### Adjusting biaxial strain in its plane to reach a specified minimum direct gap in TlBr (single layer)

Which biaxial strain in its plane gives TlBr (single layer) a minimum direct gap of 3.069 eV, to within 0.006 eV? This is determined by calculations with PBE in Quantum ESPRESSO 7.5. Runs are possible at 0, +0.8, +1.6 and +3.2 % only.

Starting at +0.8 % gives 3.040 eV. Since one run cannot show the direction, and the value is below the target, the next run is at +3.2 %. It yields 3.136 eV. From the last two runs, a linear estimate gives roughly +1.52 %. The closest setting that can be used is +1.6 %. It yields 3.073 eV. This is within the tolerance, and the search ends after three runs.